The task is to find the strain along [001] under uniaxial stress at which BP (zinc blende) has a volume per atom of 11.610 Å³, within 0.008 Å³, using PET-MAD-S 1.6+D3(BJ) in UPET. Calculations are available only at the following settings: 0, +0.8, +1.6 and +2.4 %.

At 0 %, the first run yields 11.553 Å³.

It is known that stretching a crystal usually gives it more volume. As the value is too low, the search moves to +0.8 % and obtains 11.608 Å³. The target of 11.610 Å³ is thus met within the tolerance, and the search stops here.